# Finding a target Young's modulus within crystals of space group Pm

Among 11 crystals of space group Pm, we look for a Young's modulus of 222.47 GPa, allowing a tolerance of 8.00 GPa. The Young's modulus is computed with PET-OMat-S in UPET, one candidate at a time. For each candidate, the mean nearest-neighbour distance from earlier calculations is given in the table below.

```
candidate      mean nearest-neighbour distance (Å)
Nb3Ir3Si2GeSn                               2.5008
Pd4Pt2SiGe2                                 2.5084
Sc3B5P8                                     2.0614
ZrHf2PdSi4                                  2.5478
TaNb3P3N                                    2.4185
AlGa5Sb3As2P                                2.5122
CrWMo6N8                                    2.1367
TiAl4CoNi2                                  2.4294
CoNi2PtGe4                                  2.3839
Ti2PdPtGe4                                  2.5994
CoPt2IrSi4                                  2.3810
```

In crystals of space group Pm, as earlier results show, those with a larger mean nearest-neighbour distance mostly have a lower Young's modulus. The search is directed accordingly.

1. For TiAl4CoNi2, the first candidate, the Young's modulus comes out as 94.55 GPa.
2. This is too low, so a crystal with a smaller mean nearest-neighbour distance comes next: CrWMo6N8, whose mean nearest-neighbour distance is 2.1367 Å. It gives 486.64 GPa.
3. From the last two results, a linear estimate suggests a mean nearest-neighbour distance of about 2.3339 Å. We therefore calculate CoPt2IrSi4, whose mean nearest-neighbour distance of 2.3810 Å is the closest left, and obtain 227.59 GPa.

With this result, the crystal sought has been found, after three runs in total.